The task is to find, among 9 crystals of space group P3m1, a crystal with a band gap of 1.99 eV, within 0.08 eV. Candidates are calculated one after another with LDA+SOC in GPAW 26.7.0. Before the present calculations, all structures were relaxed with PBE. For all candidates, the mean atomic mass is known in advance:

```
candidate  mean atomic mass (u)
Ga3As2P                   65.00
MgCdS2                    50.21
ScAlN2                    24.99
Ga3SbAs2                  80.13
HfMo2SiC2                 70.42
GaInSbAs                  95.31
MgCdTe2                   97.98
GaInAsP                   72.61
HfNb2SiC2                 69.40
```

Earlier results for crystals of space group P3m1 show that those with a higher mean atomic mass mostly have a smaller band gap. This guides the choice of the next candidate.

Starting with GaInSbAs, the band gap is found to be 0.00 eV. This is too low, so a crystal with a lower mean atomic mass is chosen next: MgCdS2, with a mean atomic mass of 50.21 u. It gives 1.62 eV. Too low. We move to a lower mean atomic mass and take ScAlN2, whose mean atomic mass is 24.99 u. The result is 3.06 eV. After three runs, the search ends without a match. The results so far, together with the rule that guided the search, place the wanted crystal at a mean atomic mass between 24.99 u and 50.21 u, yet none of the remaining candidates falls within that interval. The closest result was obtained for MgCdS2, at 1.62 eV.